Calculations with LDA in Quantum ESPRESSO 7.5 are run on 11 crystals that contain tin, one after the other, until one has a transverse speed of sound of 2.021 km/s within 0.040 km/s.

The table below lists the volume per atom of each candidate from earlier calculations.

```
candidate     structure  volume per atom (Å³)
SiSn               Pmma                25.997
ScCuSn     half-Heusler                18.635
SrSn3Te4          Pm-3m                31.492
LaSn2Pb          P4/mmm                26.615
Nb6IrSn            Pm-3                17.030
LaSnPb2          P4/mmm                27.416
SnPb3Te4          Pm-3m                31.787
Sr3SnTe4          Pm-3m                33.858
SnSe          rock salt                25.569
SnTe          rock salt                30.310
Sn3TeSe2          P-3m1                27.037
```

For crystals that contain tin, a larger volume per atom mostly goes with a lower transverse speed of sound. The choice of candidate follows this. First candidate: SnSe. Result: 2.318 km/s. The value is above the target, so we pick a larger volume per atom. SnTe has 30.310 Å³ and gives 2.207 km/s. To bring the value down, a crystal with a larger volume per atom is chosen. This is SnPb3Te4 (31.787 Å³), which gives 1.931 km/s. Drawing a straight line through the last two results gives a volume per atom near 31.305 Å³. Next is SrSn3Te4, with 31.492 Å³. It gives 2.003 km/s. That is within the tolerance, so this crystal is the one sought. The search took four runs.